### Finding the pressure that gives InFeAgPd (F-43m) a chosen lattice parameter a

At which pressure does the lattice parameter a of InFeAgPd (F-43m) reach 6.3042 Å, within 0.0050 Å? Calculations with PBEsol in Quantum ESPRESSO answer this. The possible settings are 0, 2, 4 and 8 GPa. Values between them were not calculated.

The search starts at 0 GPa. This gives 6.3347 Å. The result so far was too high. Since pressure usually shortens the lattice parameters, the next run used 4 GPa. It gave 6.2778 Å. A linear estimate from the last two runs puts the target near 2.1 GPa. The closest setting is 2 GPa, which gives 6.3054 Å. The target is reached at 2 GPa, with 6.3054 Å.